**Pressure as a route to a target lattice parameter a in Cs2NaAuCl6 (I4/mmm)**

At what pressure does the lattice parameter a of Cs2NaAuCl6 (I4/mmm) reach 7.2554 Å within 0.0400 Å? Runs with SevenNet-0 in SevenNet settle this. Calculations are available only at 0, 1.5, 3 and 6 GPa, so the answer must be chosen from these settings.

At 6 GPa, the starting point, the result is 6.9182 Å.

The value so far is too low. Since pressure usually shortens the lattice parameters, the next run uses 1.5 GPa, which gives 7.1573 Å.

A straight line through the last two runs reaches the target near -0.3 GPa. The nearest available setting, 0 GPa, gives 7.3642 Å.

No available setting meets the target. The results for 0 GPa and 1.5 GPa, which are neighbouring settings, bracket 7.2554 Å, but neither lies within the tolerance. The closer is 1.5 GPa, with 7.1573 Å, and a straight line between the two results reaches 7.2554 Å at about 0.8 GPa.

For reference, the runs described above are listed below in the order of execution.

| pressure (GPa) | a (Å) |
|---|---|
| 6 | 6.9182 |
| 1.5 | 7.1573 |
| 0 | 7.3642 |